This section identifies which of 14 crystals that contain nickel reaches a volume per atom of 14.69 Å³ to within 0.30 Å³. Each candidate is calculated in turn with CHGNet 0.3.0 in the chgnet package.

The mean atomic mass, known beforehand for all candidates, is given in the table below.

```
candidate    structure  mean atomic mass (u)
Cr3NiO6             R3                  31.1
LaNi2Si           R-3m                  71.1
Al3Ni2Pt          Fmm2                  65.6
CoNiF4            Cmmm                  32.3
GeNi2O4         spinel                  36.3
Co2NiPdO4         P2/m                  43.4
NiTe         NiAs type                  93.1
TiZn3NiSiO8        R3m                  32.8
Nb7Ni6            R-3m                  77.1
Ni3Ru             Pmmn                  69.3
NiSnPF          P4/mmm                  56.8
La2AlNiO6       P4/mmm                  45.9
La2NiHgO6          R-3                  63.3
InNi2SbO6           R3                  45.0
```

The choice of candidates follows a trend from earlier results for crystals that contain nickel: a higher mean atomic mass mostly comes with a larger volume per atom. Ni3Ru is calculated first and gives a volume per atom of 11.52 Å³. Since the result falls short of the target, the next candidate has a higher mean atomic mass. This is NiTe (93.1 u), which gives 18.43 Å³. A straight line through the last two results puts the target at a mean atomic mass of about 80.2 u. Of the remaining candidates, Nb7Ni6 comes nearest (77.1 u), and it gives 14.68 Å³. The search ends with Nb7Ni6, whose result of 14.68 Å³ agrees with 14.69 Å³ within the tolerance.